# Target band gap for Ga4GeO8 (C2/m) through adjustment of the pressure

The target is a band gap of 3.873 eV for Ga4GeO8 (C2/m), with a tolerance of 0.040 eV. We vary the pressure and calculate each setting with HSE06@PBE in GPAW. The crystal structures had been relaxed with PBE before these calculations. We can run the calculation at 0, 3, 6 and 12 GPa, and at no other setting.

The search begins at 0 GPa, with a result of 3.697 eV.

Since the first run, at the very edge of the range, fell short of the target, the search could only move one way. The run at 3 GPa followed and returned 3.888 eV.

That is close enough to the target of 3.873 eV, and the search stops after two runs.

An interpolation between the runs suggests that exactly 3.873 eV lies at about 2.76 GPa.